The mean nearest-neighbour distance of Si2Ge3C3 (Pm) is to be brought to 1.863 Å, within 0.001 Å, by adjusting the biaxial strain in the (100) plane. All runs use MACE-MPA-0 in MACE. Only the settings 0, +0.8, +1.6 and +2.4 % are accessible to the calculations.

At +2.4 %, the initial calculation yields 1.869 Å.

At this stage the result is too high. It is known that stretching a crystal usually moves its atoms apart. The search therefore moves to +1.6 %, where the value is 1.866 Å.

A straight line through the last two runs reaches the target at about +0.80 %. The nearest available setting, +0.8 %, gives 1.863 Å.

With this result inside the tolerance, the search stops.